The target is a change in volume per atom of -1.5 %, with a tolerance of 0.2 %, and the candidates are 12 point defects in crystals that contain mercury. Their change in volume per atom is calculated individually with r2SCAN in VASP 6.6.1.

The following table lists the candidates together with their distance to the site's neighbours, taken from earlier calculations.

```json
[
  {"candidate": "CdHgPI", "crystal structure": "Pmm2", "defect": "25% Al", "mean distance to neighbours (Å)": 2.369},
  {"candidate": "LiHg", "crystal structure": "CsCl type", "defect": "Zr-doped, cell of 32 atoms", "mean distance to neighbours (Å)": 2.939},
  {"candidate": "ZnHgTeS", "crystal structure": "R3m", "defect": "Li-doped, cell of 28 atoms", "mean distance to neighbours (Å)": 2.546},
  {"candidate": "Zn3HgSe2S2", "crystal structure": "Pmm2", "defect": "P-doped, cell of 32 atoms", "mean distance to neighbours (Å)": 2.312},
  {"candidate": "HgPd", "crystal structure": "P4/mmm", "defect": "25% Au", "mean distance to neighbours (Å)": 2.952},
  {"candidate": "Cd2HgTe2Se", "crystal structure": "P3m1", "defect": "Mn-doped, cell of 24 atoms", "mean distance to neighbours (Å)": 2.680},
  {"candidate": "KHgAs", "crystal structure": "P6_3/mmc", "defect": "In-doped, cell of 24 atoms", "mean distance to neighbours (Å)": 2.637},
  {"candidate": "Zn5HgSe6", "crystal structure": "Pm", "defect": "16.7% Cl", "mean distance to neighbours (Å)": 2.865},
  {"candidate": "Hg2TeSe", "crystal structure": "R3m", "defect": "Ag-doped, cell of 28 atoms", "mean distance to neighbours (Å)": 2.691},
  {"candidate": "Mg3HgSe2S2", "crystal structure": "P3m1", "defect": "25% As", "mean distance to neighbours (Å)": 2.617},
  {"candidate": "MgHg3Te4", "crystal structure": "I-42m", "defect": "Sb-doped, cell of 32 atoms", "mean distance to neighbours (Å)": 2.749},
  {"candidate": "ZnHgSeS", "crystal structure": "Pmm2", "defect": "Al-doped, cell of 32 atoms", "mean distance to neighbours (Å)": 2.360}
]
```

Earlier results for point defects in crystals that contain mercury show that those with a larger distance to the site's neighbours mostly have a larger change in volume per atom. This guides the choice of the next candidate. In-doped KHgAs is calculated first and gives 1.1 %. The value lies above the target. Choosing a smaller distance to the site's neighbours, the next candidate is CdHgPI with 25% Al at 2.369 Å, giving -1.5 %. Since this crystal matches the target of -1.5 %, the search concludes with it.